### A target net spin moment per atom among crystals of three elements

Among 8 crystals of three elements, the aim is to find one with a net spin moment per atom of 0.539 μB, within 0.060 μB. The net spin moment per atom is calculated with PBE+U in VASP, one candidate at a time. Previous calculations have determined the volume per atom of all candidates. The table gives these results.

```
candidate             volume per atom (Å³)
NaFe5O8 (R-3m)                        11.1
EuNi3Ge2 (P6/mmm)                     15.9
CoCu2F6 (P-3m1)                       12.2
EuCu5Sn (P6_3/mmc)                    16.6
Li12EuZn (Fm-3c)                      22.0
Ba2Eu2Al5 (P6_3/mmc)                  29.4
Eu4Br6O (P6_3mc)                      29.8
LaNiO3 (R-3c)                         11.7
```

Earlier results for crystals of three elements show that a larger volume per atom mostly goes with a larger net spin moment per atom. This trend guides the choice of candidates. The first candidate is Ba2Eu2Al5. Its net spin moment per atom comes out as 1.681 μB. Since the result is too high, a candidate with a smaller volume per atom is chosen. Li12EuZn has a volume per atom of 22.0 Å³ and gives 0.533 μB. With this result the sought crystal is found. The search is complete.